This section searches 14 crystals that contain silicon for an effective hole mass of 2.1 mₑ, within 0.1 mₑ. Each candidate is calculated in turn with PBE in VASP 6.6.1. Earlier calculations give the band gap for every candidate. They are listed below.

\begin{tabular}{lr}
\hline
candidate & band gap (eV) \\
\hline
SiPbO3 (R32) & 0.9 \\
SiGe7Sn2C10 (C2) & 1.4 \\
K4Si7Sn5P12 (Pm) & 1.2 \\
Si16Ge3C (P1) & 0.4 \\
HfSiN2O (P2\_1) & 3.6 \\
SiCO4 (P321) & 5.6 \\
Al2SiO5 (Pnma) & 5.0 \\
Si2Ge3Sn (Cc) & 0.4 \\
Mg2SiGeN4 (P2\_1) & 3.3 \\
Si5C7 (P1) & 0.8 \\
In2SiO5 (Pnma) & 2.0 \\
Ga2SiO5 (Pnma) & 3.1 \\
HfSiGe4N8 (C2/m) & 0.9 \\
ZnSiN2 (R-3m) & 2.1 \\
\hline
\end{tabular}

The choice of candidates is guided by earlier results. For crystals that contain silicon, those with a larger band gap mostly have a larger effective hole mass.

The first run is for SiPbO3. It gives 0.5 mₑ.

The target is higher than this. A larger band gap is needed. Ga2SiO5, with 3.1 eV, yields 3.1 mₑ.

By a straight line through the last two points, the target lies near a band gap of 2.3 eV. Of the candidates left, ZnSiN2 is closest, with 2.1 eV. It yields 0.7 mₑ.

This search found no crystal that meets the target of 2.1 mₑ. After three runs, the expected band gap lies between 2.1 eV and 3.1 eV. None of the candidates not yet tried has a value there. The closest result came from Ga2SiO5, at 3.1 mₑ.